Identification of a crystal with a prescribed change in volume per atom among gold-doped crystals

Which of 11 gold-doped crystals has a change in volume per atom of -0.62 %, to within 0.09 %, is determined by calculating one candidate after another with r2SCAN in the unnamed code.

Earlier calculations provide the distance to the site's neighbours of every candidate, as summarised in the table below.

| candidate | crystal structure | defect | mean distance to neighbours (Å) |
|---|---|---|---|
| CaMgHf2P4 | P4/mmm | Au-doped, cell of 64 atoms | 2.5446 |
| Co3Ni2Si10 | C2/m | Au-doped, cell of 30 atoms | 2.5038 |
| PbTe | rock salt | Au-doped, cell of 32 atoms | 3.0890 |
| ZnGa2S4 | P-42m | Au-doped, cell of 28 atoms | 2.4496 |
| SrCu2O3 | Cmmm | Au-doped, cell of 36 atoms | 2.0340 |
| TiPd3 | P6_3/mmc | Au-doped, cell of 48 atoms | 2.7842 |
| GaCuSe2 | I-42d | Au-doped, cell of 40 atoms | 2.5755 |
| Al | I4/mmm | Au-doped, cell of 36 atoms | 2.8340 |
| Ag | fcc | Au-doped, cell of 27 atoms | 2.9093 |
| Al6CuIrMo | I4mm | Au-doped, cell of 36 atoms | 2.6103 |
| Ni9Sn2Sb | P4/mmm | Au-doped, cell of 48 atoms | 2.6908 |

The choice of the next candidate was guided by earlier results for gold-doped crystals, according to which the change in volume per atom mostly falls as the distance to the site's neighbours rises.

The first candidate is Au-doped PbTe, for which a change in volume per atom of -2.38 % is obtained.

A crystal with a smaller distance to the site's neighbours is required because the result lies below the target. Au-doped TiPd3, with a distance to the site's neighbours of 2.7842 Å, is calculated next and gives 0.40 %.

From a linear estimate, a distance to the site's neighbours of about 2.8960 Å is expected to give the target. The calculation is therefore performed for Au-doped Ag (2.9093 Å), the closest remaining candidate, giving 0.10 %.

No further candidate was identified. On the basis of the calculated values and the rule applied throughout the search, a distance to the site's neighbours between 2.9093 Å and 3.0890 Å would be required, and no untried crystal lies in this range. The closest value obtained was 0.10 %, for Au-doped Ag.